# Finding a target elastic constant C11 among crystals of four elements

The question here was which of the 11 crystals of four elements reaches an elastic constant C11 of 314.6 GPa to within 9.0 GPa. I used BEEF-vdW in VASP and calculated the candidates one after the other. The table below lists the formation energy of each candidate, taken from earlier calculations.

```
candidate    structure  formation energy (eV/atom)
BaBiAsO6          P312                     -1.5922
MgZn3C4N8         R-3m                     -0.1905
MgSnPbTe3         P3m1                     -0.4891
Ca2ScTaO6        Fm-3m                     -3.1674
Mg2AlAgSe4       I-42m                     -0.9599
MgSnPbS3          P3m1                     -0.8214
NbAlPb2O6        Fm-3m                     -2.2164
CaBiAsO6          P312                     -1.5733
Al4Co2AgRu      I4/mmm                     -0.4471
Mg2Al2Te2S3      P-3m1                     -1.0397
Sr2NbAlO6        Fm-3m                     -3.0914
```

For crystals of four elements, earlier results suggest that the elastic constant C11 is mostly lower when the formation energy is higher. I used this rule to pick candidates.

1. I started with Sr2NbAlO6, which gave 276.5 GPa.
2. The value was too low. I therefore picked Ca2ScTaO6, with a lower formation energy of -3.1674 eV/atom, and got 317.4 GPa.

That meets the target of 314.6 GPa within the tolerance, so this is the crystal I wanted, found after two runs.